Which of 15 crystals that contain zirconium has a formation energy of -0.937 eV/atom, within 0.100 eV/atom? Candidates were calculated one at a time using SOGGA in VASP. The volume per atom of each candidate was already known from earlier calculations and is listed below.

```
candidate    structure  volume per atom (Å³)
ZrTaC2             P-6                  13.0
ZrGe2             Cmcm                  17.5
ZrHfSiGeO8       I-4m2                  11.2
Ca3ZrHf2N6        C2/m                  12.8
Zr2Ta2CN          P3m1                  14.6
ZrV2CN2           Imm2                   9.8
Zr4Ti4ZnAg3       I4mm                  18.2
Zr2SiGeO8        I-4m2                  11.3
ZrNb2CN2          Imm2                  11.1
Zr4Ti4Ag3Au       I4mm                  18.3
ZrGa2             Cmcm                  17.7
ZrSn2             Cmcm                  22.1
Ca3Zr2HfN6        C2/m                  12.9
Zr6AlSnC2        Fm-3m                  18.1
ZrHf2CN2          Imm2                  11.7
```

The choice was guided by earlier results for crystals that contain zirconium, among which a larger volume per atom mostly went with a higher formation energy.

Run one was done for Ca3Zr2HfN6 and gave -1.681 eV/atom.

The value was below the target. Zr2Ta2CN followed, with a larger volume per atom of 14.6 Å³, and yielded -0.908 eV/atom.

This crystal matched the requirement, and the search ended after two runs.